# Searching crystals that contain gallium for the desired shear modulus

This section follows a search through 12 crystals that contain gallium for a shear modulus of 44 GPa, with a tolerance of 1 GPa, where each candidate was calculated in turn with PET-OMat-S in UPET. Earlier calculations give the volume per atom of every candidate, and these values are collected in the following table.

\begin{tabular}{lr}
\hline
candidate & volume per atom (Å³) \\
\hline
GaP (Pa-3) & 19.22 \\
Ga3InSbP3 (Pmm2) & 24.14 \\
Li2AlGaTe4 (Pc) & 30.70 \\
AlGaAu (half-Heusler) & 19.03 \\
GaInAsP (Pmn2\_1) & 25.06 \\
Ga2Fe9Ge (I4/mmm) & 11.76 \\
AlGa2As3 (Cm) & 23.72 \\
SrZnGaPt (R3m) & 23.21 \\
GaInSbAs (R3m) & 30.18 \\
Ga4In3Sb7 (R3m) & 32.84 \\
Ga2AsP (Pmn2\_1) & 22.29 \\
AlGaIn4Sb6 (P3m1) & 34.37 \\
\hline
\end{tabular}

Since earlier results for crystals that contain gallium mostly pair a larger volume per atom with a lower shear modulus, candidates were chosen with this in mind. Starting with Li2AlGaTe4, the calculation yields 14 GPa. To raise the value, the search moves to a smaller volume per atom and takes AlGaAu (19.03 Å³), which gives 14 GPa. The value is too low, which points to a crystal with a smaller volume per atom, and Ga2Fe9Ge, whose volume per atom is 11.76 Å³, yields 45 GPa. This is the crystal that was sought, and the search ends here.